The question is which pressure brings the density of AlP (zinc blende) to 2.55 g/cm³, within 0.01 g/cm³. Calculations with PBEsol in Quantum ESPRESSO 7.5 answer it. Runs are possible only at 0, 2, 4, 6 and 8 GPa.

Starting at 0 GPa yields 2.36 g/cm³. The value so far is too low. It is known that pressure raises the density. This points to 2 GPa. The run there gave 2.41 g/cm³. A straight line through the last two runs reaches the target near 7.6 GPa. The nearest available setting is 8 GPa. It gives 2.55 g/cm³. This matches the target within the tolerance. The search ends here.